One at a time, candidates from 15 films that contain silver are calculated with PBEsol in VASP, until one shows an ionisation energy of 6.47 eV within 0.08 eV.

The candidates and their mean nearest-neighbour distance, as found in earlier calculations, are as follows.

```
candidate         crystal structure                     film  mean nearest-neighbour distance (Å)
Ag2BrCl(11-20)                 R-3m                    3.9 Å                                2.513
Ag3PS4(100)                  Pmn2_1                   15.1 Å                                2.209
Cu2Ag3Cl5(110)                    –  10 Å, Cu at the surface                                2.449
TaNbAg2O6(11-20)                R-3                    5.5 Å                                1.925
Na2Ag5Br7(110)                    –  14 Å, Na at the surface                                2.810
CuAgS(010)                     Pnma                    4.0 Å                                2.219
InAgO2(11-20)                  R-3m                    4.9 Å                                2.041
AgAsO2(001)                      C2                    6.3 Å                                1.898
CuAgO(100)                   P4_322                   13.2 Å                                1.900
Ag4TeSe(010)                     Pc                    8.7 Å                                2.613
AgReO4(001)                  I4_1/a                   11.3 Å                                1.872
InAgGe2O6(11-20)                R-3                    7.8 Å                                1.874
InAgS2(110)                   I-42d                    6.2 Å                                2.426
GaAgO2(11-20)                  R-3m                    6.0 Å                                1.928
BaAgBi(11-20)              P6_3/mmc                    9.8 Å                                2.990
```

Among films that contain silver, a larger mean nearest-neighbour distance has mostly gone with a lower ionisation energy in earlier results, and the search uses this as a guide. First, Na2Ag5Br7(110) is calculated. Its ionisation energy is 4.45 eV. Since the value is too low, the search turns to a smaller mean nearest-neighbour distance, choosing CuAgO(100) (1.900 Å). It gives 5.44 eV. Too low, so AgReO4(001) is tried next, with a smaller mean nearest-neighbour distance of 1.872 Å. Its result is 7.06 eV. To bring the value down, a crystal with a larger mean nearest-neighbour distance is chosen: AgAsO2(001), at 1.898 Å. It gives 5.16 eV. That is too low, so a crystal with a smaller mean nearest-neighbour distance comes next: InAgGe2O6(11-20), whose mean nearest-neighbour distance is 1.874 Å. It gives 6.43 eV. This crystal is the one that was looked for, so the search ends after five runs.